Below, 12 crystals of space group F-43m are examined one at a time until one has a maximum zone-centre phonon frequency without LO shift within 20.0 cm⁻¹ of 798.6 cm⁻¹. Each maximum zone-centre phonon frequency without LO shift is calculated with SevenNet-0 in SevenNet 0.13.0.

The mean atomic mass of each candidate is already known and is listed below.

| candidate | mean atomic mass (u) |
|---|---|
| CaZrSnPbO6 | 55.3 |
| AlAgRhRu | 84.7 |
| TaMnAlCo | 80.5 |
| MgPt4Sn | 153.9 |
| V4AlSe8 | 66.3 |
| VMnAlCo | 47.9 |
| AlNiAgRu | 73.7 |
| LaScTiSnO6 | 44.6 |
| HfNbFe4 | 82.5 |
| NbMnAlCo | 58.4 |
| MgMn2Co | 48.3 |
| Zn2GaPt | 98.9 |

We rely on a trend seen in earlier results for crystals of space group F-43m. Those with a higher mean atomic mass mostly have a lower maximum zone-centre phonon frequency without LO shift.

We start with MgMn2Co. Its maximum zone-centre phonon frequency without LO shift is 263.0 cm⁻¹.

The value lies below the target. The next candidate, LaScTiSnO6, has a lower mean atomic mass of 44.6 u and yields 817.0 cm⁻¹.

So this is the crystal that was looked for, and no further candidates need to be checked.